Question: which pressure brings the mean nearest-neighbour distance of BaTiO3 (cubic perovskite) to 2.1661 Å, within 0.0010 Å? We use PBE calculations in Quantum ESPRESSO to find out. You can run the calculation at 0, 2, 4 and 6 GPa, but at no other setting.

The first run is at 0 GPa. It gives 2.1744 Å.

With 2 GPa we get 2.1658 Å. We chose this setting because the last value was too high and pressure usually brings the atoms closer together.

This lies within the tolerance. The search took two runs.